# Which of the crystals of space group I4/mmm has the density we need

To find which of 11 crystals of space group I4/mmm has a density within 0.5 g/cm³ of 4.2 g/cm³, I calculated the candidates in turn with PBEsol, using VASP 6.6.1. I already had the mean atomic mass for all of them:

```
candidate  mean atomic mass (u)
TlCo2Se2                   96.0
Sr2TiI2N2                  72.1
Pd5Pt3                    139.7
BaS2                       67.2
Fe4Pt                      83.7
Al2CuAg2                   66.7
Ti2AlPt                    79.4
Al6Cu2Ru                   43.3
AgW2                      158.5
Nb2Mo3                     94.7
CeGa2Ir2                  132.8
```

I chose with one rule in mind: for crystals of space group I4/mmm, earlier results show the mean atomic mass and the density mostly rise together, so a higher mean atomic mass points to a higher density.

I began with Ti2AlPt and found a density of 8.7 g/cm³. That was too high. I tried Al2CuAg2 next, with a mean atomic mass of 66.7 u, which is lower, and found 7.5 g/cm³. Too high. Next I took Al6Cu2Ru, whose mean atomic mass is lower (43.3 u), and got 4.5 g/cm³. So this is the crystal I was looking for, and I stopped after three runs.